For AlGa3B4P4N4 (P-6m2), the biaxial strain in the (0001) plane is sought at which the volume per atom comes to 15.120 Å³, within 0.050 Å³. Each run is a calculation with PET-OMat-S+D3(BJ) in UPET. The set of settings at which calculations were possible is limited to 0, +1, +2 and +3 %.

The starting point is 0 %, for which the calculation returns 14.465 Å³. The search has so far produced a value that is too low. As stretching a crystal usually gives it more volume, the next run is made at +2 %, which returns 15.114 Å³. Since this agrees with the target of 15.120 Å³ to within the tolerance, the search concludes after two runs.